Goal: a shear modulus of 44.64 GPa, with a tolerance of 1.00 GPa. Candidates: 13 crystals that contain fluorine. Method: PET-MAD-S 1.6 in UPET, one crystal per run.

Known from earlier calculations, the volume per atom values of the candidates are as follows.

<table>
<tr><th>candidate</th><th>volume per atom (Å³)</th></tr>
<tr><td>Pb2BrClF2 (P4mm)</td><td>21.599</td></tr>
<tr><td>K2PdF4 (P4/mmm)</td><td>18.088</td></tr>
<tr><td>K2ZnCl2F2 (I4/mmm)</td><td>23.194</td></tr>
<tr><td>Li4CuAsF3 (P6/mmm)</td><td>12.727</td></tr>
<tr><td>Na3AgF4 (Pm-3m)</td><td>13.284</td></tr>
<tr><td>Ca2PbF6 (P-3m1)</td><td>14.809</td></tr>
<tr><td>Ba2HI2F (P2_1/m)</td><td>29.099</td></tr>
<tr><td>CsRb3F4 (Pm-3m)</td><td>23.654</td></tr>
<tr><td>NaLi4F5 (R-3m)</td><td>8.837</td></tr>
<tr><td>CsRbNa2Be2F8 (P3)</td><td>16.908</td></tr>
<tr><td>KYF4 (R-3m)</td><td>15.855</td></tr>
<tr><td>NbPF (Cmmm)</td><td>16.313</td></tr>
<tr><td>K2MgZnF6 (Fm-3m)</td><td>12.882</td></tr>
</table>

Among crystals that contain fluorine, those with a larger volume per atom mostly have a lower shear modulus, according to earlier results. The choice follows that.

First up: Li4CuAsF3. Result: 17.57 GPa. To bring the value up, the next candidate has a smaller volume per atom: NaLi4F5 (8.837 Å³). It returns 43.99 GPa. Done in two runs: this crystal is the one that was looked for.